The density of states near the Fermi level of crystals of space group P3m1 that contain nitrogen and a search for a chosen value

We are looking for a crystal among 10 crystals of space group P3m1 that contain nitrogen whose density of states near the Fermi level is 0.432 states/eV per atom to within 0.010 states/eV per atom. The density of states near the Fermi level is calculated for one candidate after another, using LAK in VASP 6.6.1.

The table below gives the known mean atomic mass of each candidate.

```
candidate	mean atomic mass (u)
TiTaNbN3	60.6
Ga2SbN	68.8
AlBSbN	43.4
Al3SbN2	38.5
Zr2HfCN2	66.8
TaWN	126.3
NbWCN	75.7
TaNb2CN2	67.8
Al3PN2	23.3
Al3AsN2	30.6
```

Earlier results for crystals of space group P3m1 that contain nitrogen show that those with a higher mean atomic mass mostly have a higher density of states near the Fermi level. We used this to guide our choice of candidates.

We begin the search with Al3SbN2 and obtain a density of states near the Fermi level of 0.154 states/eV per atom. The result is below the target. Following the rule of thumb, we turn to a higher mean atomic mass and try Ga2SbN (68.8 u), which gives 0.229 states/eV per atom. That is too low. The next candidate should have a higher mean atomic mass, so we choose NbWCN, with 75.7 u, and obtain 0.438 states/eV per atom. This crystal fulfils the target of 0.432 states/eV per atom. It is the one we were looking for, found after three runs.